Target: a mean nearest-neighbour distance of 2.751 Å ± 0.002 Å for PtTe2 (single layer). Runs with optB88-vdW in CP2K vary the biaxial strain in its plane until the target is met. Runs are possible only at 0, +1, +2 and +4 %.

Starting at +4 %, the calculation returns 2.773 Å. The value so far is too high. Since stretching a crystal usually moves its atoms apart, the next run uses +2 %. It gives 2.751 Å. This lies within the tolerance, so the search ends after two runs.